The question was which of 16 crystals that contain niobium would give a density of states near the Fermi level of 0.34 states/eV per atom, with a tolerance of 0.03 states/eV per atom. Candidates were calculated one after the other with PBEsol in VASP 6.6.1.

The table below gives the mean nearest-neighbour distance for each candidate, taken from calculations made earlier.

| candidate | structure | mean nearest-neighbour distance (Å) |
|---|---|---|
| TiNbAlC | R3m | 2.31 |
| CaZrNbPbO6 | F-43m | 2.18 |
| Nb3Pd | Cmmm | 2.75 |
| ScNb3 | P2/m | 2.81 |
| NbW2 | CdI2 type | 2.76 |
| NbReW2 | P4mm | 2.73 |
| NbWMo3 | Fmm2 | 2.71 |
| NbMoSiC | Pmm2 | 2.29 |
| Hf3NbC4 | Pm-3m | 2.28 |
| NbSi2Ge2C | P3m1 | 2.19 |
| NbMo | CsCl type | 2.77 |
| Nb2VWC4 | Pmm2 | 2.19 |
| NbCd2C2 | Imm2 | 2.18 |
| HfNb3N4 | C2/m | 2.22 |
| Nb2Ru | I4/mmm | 2.74 |
| LaNbS4 | I-4m2 | 2.47 |

The choice of the next candidate followed earlier results for crystals that contain niobium, in which a larger mean nearest-neighbour distance was mostly accompanied by a higher density of states near the Fermi level. We started with NbMoSiC, which gave 0.47 states/eV per atom. Because the last result was too high, CaZrNbPbO6, with a smaller mean nearest-neighbour distance of 2.18 Å, was calculated next and gave 0.32 states/eV per atom. This was the crystal we had been looking for, and the search ended there.